Which of 10 crystals that contain aluminium has a formation energy of -2.721 eV/atom, within 0.100 eV/atom? The formation energy is calculated with revPBE in GPAW 26.7.0, one candidate at a time. The following table lists the mean nearest-neighbour distance for every candidate, taken from earlier calculations.

| candidate | mean nearest-neighbour distance (Å) |
|---|---|
| Al2Ni (CdI2 type) | 2.4949 |
| Al3InN4 (Cmmm) | 2.0943 |
| Al2Pt (CdI2 type) | 2.6379 |
| CaHfAl2O6 (P4/mmm) | 1.9966 |
| BaHfAl2O6 (P4/mmm) | 2.0272 |
| AlGa3Sb2P2 (Amm2) | 2.5146 |
| SrHfAl2O6 (P4/mmm) | 2.0082 |
| MgAl2C2 (P-3m1) | 2.1252 |
| Al3GaSbAs3 (R3m) | 2.5382 |
| AlBiAsP (Pmm2) | 2.5450 |

Among crystals that contain aluminium, a larger mean nearest-neighbour distance has mostly gone with a higher formation energy in earlier results, and the search uses this as a guide.

1. The search starts with Al2Ni, which gives -0.305 eV/atom.
2. This is too high, so the next candidate has a smaller mean nearest-neighbour distance: SrHfAl2O6, at 2.0082 Å. It gives -2.663 eV/atom.

This crystal meets the target of -2.721 eV/atom within the tolerance and is the one that was looked for.